Biaxial strain in the (0001) plane required for a given density of Si5Ge3 (P3m1)

The aim is to find the biaxial strain in the (0001) plane at which Si5Ge3 (P3m1) has a density of 3.590 g/cm³, within 0.004 g/cm³. The density is calculated with PET-MAD-S 1.6 in UPET 0.3.1. Only the settings -1.5, -1, -0.5 and 0 % are accessible to the calculations.

A first calculation at −0.5 % gives 3.559 g/cm³. So far the result is too low. It is known that stretching a crystal usually lowers its density. The next setting is therefore −1 %, and it yields 3.588 g/cm³. The value is within the tolerance. The search ends.